## Biaxial strain in the (001) plane needed to reach a target density for WMoSi2Ge2 (Amm2)

Using the unnamed code with r2SCAN, we look for the biaxial strain in the (001) plane at which the density of WMoSi2Ge2 (Amm2) comes to 9.06 g/cm³, to within 0.02 g/cm³. Sampling is restricted to 0, +1, +2 and +3 %, with nothing in between.

The search begins at +3 %, with a result of 8.93 g/cm³. The value so far is too low. Since stretching a crystal usually lowers its density, the next run moves to +1 %, which gives 9.22 g/cm³.

A straight line through the last two runs reaches the target at about +2.1 %. The nearest available setting, +2 %, gives 9.07 g/cm³. This falls within the tolerance, so the search for 9.06 g/cm³ ends with three runs.

Run log, in chronological order:

| strain (%) | density (g/cm³) |
|---|---|
| 3 | 8.93 |
| 1 | 9.22 |
| 2 | 9.07 |